Target: a volume per atom of 13.569 Å³ for Ti2SiC (R-3m), within 0.020 Å³. I vary the biaxial strain in the (10-10) plane and calculate with RPBE, using SIESTA. The available settings are -0.75, 0, +0.75 and +1.5 %, and nothing in between.

At 0 % the result is 13.426 Å³. I need to correct a value that is too low. Given that stretching a crystal usually gives it more volume, the setting to try is +0.75 %. It yields 13.566 Å³. That meets the target of 13.569 Å³, and I end the search.